**A target ionisation energy among films that contain lithium**

Question: which of 12 films that contain lithium has an ionisation energy of 5.292 eV, within 0.100 eV? We calculate the ionisation energy with PBE in Quantum ESPRESSO 7.5, one candidate at a time. For every candidate, the band gap is available from earlier calculations. They are listed below.

```
candidate,crystal structure,film,band gap (eV)
Li2Te(110),antifluorite,11.5 Å,2.608
Li2NbSbO6(11-20),R-3,5.2 Å,2.474
Li2ZnCdP2(11-20),R3m,8.4 Å,1.081
LiGeBO4(100),I-4,11.4 Å,3.420
Li4AgCl5(100),I4/mmm,3.7 Å,3.309
Li3Sb(0001),P6_3/mmc,4.2 Å,1.251
LiGaO2(110),P4/mmm,4.2 Å,1.236
LiLa2RuO6(010),P2_1/c,8.7 Å,0.487
LiPbIO(010),C2/m,8.1 Å,2.703
Na3Li3Sb2(11-20),P3m1,10.1 Å,0.684
LiTaO3(11-20),R3c,5.2 Å,3.866
LiCuHBr(11-20),R3m,3.8 Å,2.921
```

In earlier results for films that contain lithium, band gap and ionisation energy mostly rise together: a larger band gap, a higher ionisation energy. That tells us where to look.

1. Starting with Li3Sb(0001), we get an ionisation energy of 3.059 eV.
2. Below target. Next is Li4AgCl5(100), with a larger band gap of 3.309 eV. Result: 6.376 eV.
3. A straight line through the last two results puts the target at a band gap of about 2.636 eV. Of the candidates left, Li2Te(110) comes nearest, at 2.608 eV, and gives 5.100 eV.
4. A linear estimate puts the required band gap at about 2.713 eV. Among the remaining crystals LiPbIO(010), at 2.703 eV, is nearest. Its result is 5.360 eV.

That settles it. This crystal is the one looked for.